The task: find the thickness of a film with (0001) faces at which ZnSnO3 (R-3) has a mean nearest-neighbour distance of 2.021 Å, within 0.004 Å. We calculate with SevenNet-l3i5 in SevenNet 0.13.0. We treat the settings as a discrete list: 4.7, 9.4, 14 and 18.7 Å. A run at any value outside this list is not possible.

Our first setting is 9.4 Å. It gives 2.004 Å.

That is too low, and one run does not show which way to go, so we try 4.7 Å. It gives 1.956 Å.

The last step goes the wrong way, so we try 14 Å, on the other side. It gives 2.022 Å.

That value lies close enough to the target, 2.021 Å, and we stop after three runs.